Finding the biaxial strain in the (10-10) plane at which Sc2GaInO6 (R3) reaches a given minimum direct gap

Using Quantum ESPRESSO and PBE, we sought the biaxial strain in the (10-10) plane at which the minimum direct gap of Sc2GaInO6 (R3) comes to 3.106 eV, with a tolerance of 0.007 eV. The possible settings are -2.25, -1.5, -0.75 and 0 %, and no others.

The run at -0.75 % comes first and gives 3.163 eV. The value is too high. With only one point, the direction is unclear, so we try 0 %, which gives 3.108 eV. This lies close enough to the target of 3.106 eV, and the search is complete after two runs.